## The maximum zone-centre phonon frequency without LO shift of crystals that contain platinum and the choice of a crystal

The task is to find which of 11 crystals that contain platinum has a maximum zone-centre phonon frequency without LO shift of 274 cm⁻¹, within 2 cm⁻¹. The maximum zone-centre phonon frequency without LO shift is calculated with EAM in LAMMPS 22 Jul 2025, one candidate at a time.

Earlier calculations give the bulk modulus of every candidate. These values are collected in the following table.

```
candidate   structure  bulk modulus (GPa)
NiCu2Pt          Pmm2                 170
FeCoPdPt         Pmmm                 209
Co3Pt      Cu3Au type                 193
Al7Pt           Fm-3m                 102
Al4Pt          I4/mmm                 104
NiCuPt           P3m1                 165
Cu8Pt          I4/mmm                 130
Fe3CoNiPt        P3m1                 209
CoPdPt           P3m1                 239
Ni8Pd3Pt         C2/m                 174
AlCoNiPt         Pmm2                 153
```

Among crystals that contain platinum, a higher bulk modulus has mostly gone together with a lower maximum zone-centre phonon frequency without LO shift in earlier results, and the search makes use of this.

The first candidate is FeCoPdPt, whose maximum zone-centre phonon frequency without LO shift comes out as 254 cm⁻¹.

Since the value is too low, the next candidate is NiCu2Pt, with a lower bulk modulus of 170 GPa. Its result is 280 cm⁻¹.

A linear estimate from the last two results places the target near a bulk modulus of 179 GPa. The closest candidate left is Ni8Pd3Pt, with 174 GPa. It yields 275 cm⁻¹.

This crystal satisfies the search, which ends here after three runs.